At which biaxial strain in the (001) plane does the density of ScZn2CuSe4 (I-42m) come to 4.813 g/cm³, within 0.005 g/cm³? Calculations with PBE, performed in Quantum ESPRESSO, are used to answer this. Calculations are available only at the following settings: -3, -2, -1 and 0 %.

The search begins at 0 %, which gives 4.782 g/cm³. With the result too low, the next setting is chosen on the side indicated by physics: stretching a crystal usually lowers its density. The run at −2 % returns 4.850 g/cm³. A straight line through the last two runs reaches the target at about −0.9 %. The nearest available setting is −1 %, which gives 4.812 g/cm³. This is within the tolerance of the target, and the search ends.